Finding the share of Br replaced by Cl that gives Cs2Mg2I3Br3 (Pm) a chosen volume per atom

Our task is to find the share of Br replaced by Cl for which the volume per atom of Cs2Mg2I3Br3 (Pm) comes to 34.885 Å³, allowing a deviation of 0.090 Å³. The calculations are done with PBEsol in VASP 6.6.1. The calculations can only be run at the following settings: 0, 33.3, 66.7 and 100 %.

We begin at 33.3 % and obtain 35.810 Å³. This is too high, and a single run does not tell us which way to go. So we make a second run, at 0 %, which gives 36.230 Å³. The last step went the wrong way, so we try 66.7 %, on the other side. It gives 35.168 Å³. Assuming the result changes linearly through the last two runs, the target lies at about 84 %. Using the nearest possible setting, 100 %, we obtain 34.704 Å³. The target of 34.885 Å³ falls between the results of the neighbouring settings 66.7 % and 100 %. Because neither result is within the tolerance and there is nothing in between to try, the search ends here. The closest result, 34.704 Å³, comes from 100 %. A straight-line estimate between the two gives about 87 %.